For Bi3SbTe4S2 (Cm), the share of Te replaced by Se is sought at which the effective hole mass comes to 0.152 mₑ, with a tolerance of 0.008 mₑ. Each run is an r2SCAN+D3(BJ) calculation in VASP. Calculations are available only at 25, 50, 75 and 100 %.

A first calculation at 50 % yields 0.230 mₑ. This is too high, and a single run does not show which direction lowers it, so a second run is made at 100 %. It gives 0.308 mₑ. The last step went in the wrong direction, so the next run is made on the other side, at 25 %. It gives 0.157 mₑ. With this result inside the tolerance, the search is complete.